The exercise asked at which biaxial strain in the (001) plane the density of TiSi2O6 (C2) reached 2.500 g/cm³, within 0.007 g/cm³. Calculations with PBE in CP2K were used to answer it. Calculations were limited to the settings -3, -2, -1 and 0 %.

At -2 %, the first calculation gave 2.543 g/cm³. Given a value that was too high, and given that stretching a crystal usually lowers its density, the search moved to -1 %. The calculation returned 2.496 g/cm³. The value was within the tolerance of the target, which ended the search. Between the runs, interpolation gave about -1.09 % as the setting for exactly 2.500 g/cm³.